Tuning the volume per atom of GaP (zinc blende) by share of Ga replaced by B

Task: find the share of Ga replaced by B at which GaP (zinc blende) has a volume per atom of 20.3 Å³ (tolerance 0.4 Å³). Calculations are run with PBEsol in VASP. The available settings are limited to 0, 25, 50, 75 and 100 %.

A first run at 100 % gives 11.6 Å³.

75 % was chosen next, because the first run, made at one end of the range, had given a value that was too low and left settings on only one side. It gave 13.5 Å³.

The last step went the right way but not far enough, so 50 % is tried next. It gives 15.5 Å³.

Further in the same direction, at 25 %, a value of 17.7 Å³ is found.

The value moved toward the target without reaching it. At 0 %, further along, 20.1 Å³ is obtained.

The value is within the tolerance, and the search was stopped here, after five runs.